The aim is to find the share of W replaced by Nb at which Ta3W5 (Pmmm) has a volume per atom of 18.032 Å³, to within 0.070 Å³. The runs use r2SCAN in VASP. Only the settings 0, 20, 60, 80 and 100 % are available, so the search is limited to these values.

First setting: 20 %. Result: 16.875 Å³. This falls short of the target. A second run at 80 % shows how the value responds, giving 17.725 Å³.

This moved in the right direction, though not far enough. The next run is further on, at 100 %, and gives 18.029 Å³. That result is close enough to the target of 18.032 Å³, and we stop after three runs.